The task is to find, among 9 films with (100) faces, a crystal with an ionisation energy of 6.851 eV, within 0.100 eV. The ionisation energy is computed for one candidate after another, using PBEsol in the unnamed code.

Before starting, we collect the band gap of each candidate. These results come from earlier calculations and appear in the table below.

| candidate | crystal structure | film | band gap (eV) |
|---|---|---|---|
| YTaO4(100) | P2_1 | 15.3 Å | 2.9 |
| MgGeN2(100) | Pna2_1 | 11.0 Å | 1.4 |
| Al2CuAsSe2(100) | I-4m2 | 3.9 Å | 0.9 |
| Mg2ZnCdSe4(100) | I-42m | 5.9 Å | 0.8 |
| CsAg3S2(100) | C2/m | 7.3 Å | 0.9 |
| Ga5AsP3N(100) | Imm2 | 3.8 Å | 0.6 |
| Ca2SnO4(100) | Pbam | 5.7 Å | 1.7 |
| Ba2MgAs2(100) | Cmc2_1 | 9.1 Å | 0.6 |
| ZrO2(100) | P2_1/c | 5.1 Å | 3.4 |

We can use a trend found in earlier results for films with (100) faces. In these crystals, the ionisation energy is mostly higher where the band gap is larger. That guides our choice.

Step 1: calculate MgGeN2(100). The result is 4.890 eV. This is too low. So we choose a crystal with a larger band gap: YTaO4(100), with 2.9 eV. It gives 6.822 eV. The value 6.822 eV for YTaO4(100) lies within the tolerance. So YTaO4(100) is the answer, found after two runs.